## Matching a target minimum direct gap within crystals of two elements

Which of 11 crystals of two elements reaches a minimum direct gap of 0.893 eV, within 0.200 eV? PBE+D3(BJ) calculations in SIESTA test one candidate at a time. Before these calculations, the crystal structures had been relaxed with PBEsol.

Already known for all candidates is the mean atomic mass:

| candidate | structure | mean atomic mass (u) |
|---|---|---|
| AlP | wurtzite | 29 |
| SiO2 | P4_32_12 | 20 |
| SiO2 | I4_1/amd | 20 |
| Si3N4 | P6_3/m | 20 |
| Al2O3 | C2/m | 20 |
| SnO2 | P3_121 | 50 |
| Al4O5 | Cmcm | 21 |
| Si3N4 | I-43d | 20 |
| GaN | R-3m | 42 |
| Si3N4 | Fd-3m | 20 |
| In2O3 | C2/m | 56 |

Since a higher mean atomic mass has mostly meant a smaller minimum direct gap for crystals of two elements in earlier results, the next candidate is picked by its mean atomic mass. First candidate: SiO2 (I4_1/amd), with a minimum direct gap of 6.664 eV. This is too high. The next candidate should have a higher mean atomic mass. In2O3, at 56 u, gives 0.874 eV. That matches the target of 0.893 eV, so this is the crystal sought, found after two runs.